Calculations with PET-MAD-S 1.6+D3(BJ) in UPET 0.3.1 were run one candidate at a time to find which of 9 crystals that contain selenium had a formation energy of −1.115 eV/atom, within 0.030 eV/atom.

For each candidate, the volume per atom was available from previous calculations. These values are listed here.

```
candidate     structure  volume per atom (Å³)
W3Se2S4              Cm                18.700
Re3Se4Cl            P-1                22.138
Cd3HgSe3S            Pm                27.695
Mo2SeS3           P-3m1                18.503
Hg4Se3S             P-1                26.690
Ga3Te2Se           C2/m                28.976
Mg5Zn3Te2Se6         P1                26.098
BiSbSe3              Cm                27.904
Hf2Se3S           P-3m1                24.399
```

Previous results for crystals that contain selenium pointed to a higher formation energy in those with a larger volume per atom, and this served as the guide for the search.

1. The search began with Hf2Se3S. Its formation energy was calculated as −1.634 eV/atom.
2. Since the value was too low, the next candidate had a larger volume per atom. This was Ga3Te2Se, with a volume per atom of 28.976 Å³, and it gave −0.504 eV/atom.
3. From the last two results, a linear estimate pointed to a volume per atom of about 26.501 Å³. Among the remaining candidates, Hg4Se3S was closest, with 26.690 Å³, and its result was −0.247 eV/atom.
4. With Hg4Se3S, the result moved away from the target although the rule of thumb suggested otherwise, so the volume per atom was not the only factor at work. The search continued. Since the value was too high, the next candidate had a smaller volume per atom. This was Mg5Zn3Te2Se6, with a volume per atom of 26.098 Å³, and it gave −1.127 eV/atom.

That result matched −1.115 eV/atom within the tolerance, so the search stopped after four runs.